We want the volume per atom of TiAl (P4/mmm) to come to 16.03 Å³, within 0.01 Å³, and ask which strain along [001] under uniaxial stress achieves this. The answer comes from r2SCAN calculations in the unnamed plane-wave code. Only the settings -1, -0.5, 0, +0.5 and +1 % are open to calculation, and no values in between can be tried.

We begin at +1 % and obtain 16.12 Å³.
So far the value is too high. Physics gives a clear hint here: stretching a crystal usually gives it more volume. Following that hint, we move to 0 % and obtain 16.06 Å³.
A linear estimate from the last two runs puts the target near -0.50 %. The nearest setting we can use is -0.5 %, and it gives 16.03 Å³.
The search is finished, since this value is close enough to 16.03 Å³. It took three runs.